## Finding the strain along [1-100] under uniaxial stress that gives MoS2 (P6_3/mmc) a wanted density

This entry determines, by PBE+D3(BJ) calculations in VASP 6.6.1, the strain along [1-100] under uniaxial stress at which MoS2 (P6_3/mmc) attains a density of 5.102 g/cm³ within 0.005 g/cm³. The available settings are limited to 0, +1, +2 and +3 %. No other settings can be run.

Beginning with +2 %, I get 5.068 g/cm³.

So far the result is too low. It is known that stretching a crystal usually lowers its density. This points me to +1 %, and that run gives 5.101 g/cm³.

This meets the target of 5.102 g/cm³ within the tolerance, so no further run is needed.